We want to find the biaxial strain in the (010) plane at which TiSiO4 (P2) has a band gap of 3.770 eV, give or take 0.010 eV. To get there we run PBE calculations in VASP. The settings we can run are 0, +1, +2 and +3 %, and those are the only ones available to us.

At 0 %, our first calculation comes out at 3.854 eV.

Since the first run sat at one end of the range and its value was already too high, there is only one direction left to go. So we move to +2 %, which gives 3.698 eV.

The linear estimate from the last two runs is about +1.1 %. We take +1 %, the nearest setting we have, which gives 3.777 eV.

This result is close enough to the target of 3.770 eV, which ends the search.